For NiS (rock salt), the strain along [111] under uniaxial stress is changed until the volume per atom comes to 13.35 Å³, within 0.01 Å³. Method: PBE. Program: VASP. Runs are available only at 0, +1.5, +3 and +4.5 %.

The first run is at 0 %. It gives 13.29 Å³. So far the value is too low. The search moves to +1.5 % because stretching a crystal usually gives it more volume. Result: 13.35 Å³. This is within the tolerance. The search ends.